Which of these 13 crystals of space group Fddd has a formation energy of −0.4513 eV/atom, within 0.0300 eV/atom? We calculate the formation energy with MACE-MPA-0 in MACE 0.3.16, one candidate at a time. Earlier calculations provide the mean nearest-neighbour distance for all candidates, listed here.

```
candidate	mean nearest-neighbour distance (Å)
WSi2	2.55
MoSi2	2.54
Al2Ru	2.58
K2Pd3Te4	2.91
LiAuS	2.41
NbSi2	2.60
MnSn2	2.80
SiO2	1.62
Ga2Ru	2.58
LiAuO	2.05
TaSi2	2.59
ZrSi2	2.63
NbSn2	2.89
```

Among crystals of space group Fddd, a larger mean nearest-neighbour distance has mostly gone with a higher formation energy in earlier results. This tells us where to look first.

We start with Ga2Ru. Its formation energy is −0.3830 eV/atom.

The result is above the target, so the next candidate should have a smaller mean nearest-neighbour distance. We take WSi2, whose mean nearest-neighbour distance is 2.55 Å, and get −0.2690 eV/atom.

The result for WSi2 moved away from the target, against the rule of thumb. So mean nearest-neighbour distance is not all that counts, and we carry on with the search. To bring the result down, we pick a crystal with a smaller mean nearest-neighbour distance, namely LiAuS at 2.41 Å. The calculation gives −0.7272 eV/atom.

The linear estimate gives a mean nearest-neighbour distance of about 2.49 Å. The nearest candidate left is MoSi2, whose mean nearest-neighbour distance is 2.54 Å, and its result is −0.4488 eV/atom.

This result agrees with −0.4513 eV/atom within the tolerance, and the search ends with this crystal after four runs.